Target: a maximum gap near the Fermi level of 0.949 eV within 0.030 eV. Candidates: 9 point defects in crystals that contain gallium. Calculations: PBE, ABINIT, one at a time.

The distance to the site's neighbours of each candidate is known from earlier calculations:

| candidate | crystal structure | defect | mean distance to neighbours (Å) |
|---|---|---|---|
| InGaZnO4 | R3m | 25% F | 2.40 |
| GaN | wurtzite | P-doped, cell of 36 atoms | 2.23 |
| Al2GaInP4 | P-4m2 | 6.25% Bi | 2.65 |
| Ga3AlN4 | Pmc2_1 | Sn-doped, cell of 32 atoms | 2.11 |
| Al3GaS6 | R3 | 16.7% P | 2.54 |
| AlGa2N3 | P3m1 | As-doped, cell of 36 atoms | 2.31 |
| GaBP2 | P-4m2 | Zn-doped, cell of 32 atoms | 2.30 |
| Al5GaN6 | P3m1 | 20% Si | 1.87 |
| ScAlGaN3 | P3m1 | Zr-doped, cell of 24 atoms | 2.22 |

The choice is guided by earlier results for point defects in crystals that contain gallium, in which those with a larger distance to the site's neighbours mostly have a smaller maximum gap near the Fermi level. First, P-doped GaN. Result: 1.324 eV. Since the last result is too high, the next candidate has a larger distance to the site's neighbours: InGaZnO4 with 25% F, at 2.40 Å, giving 0.936 eV. This crystal is the one sought, and the search ends.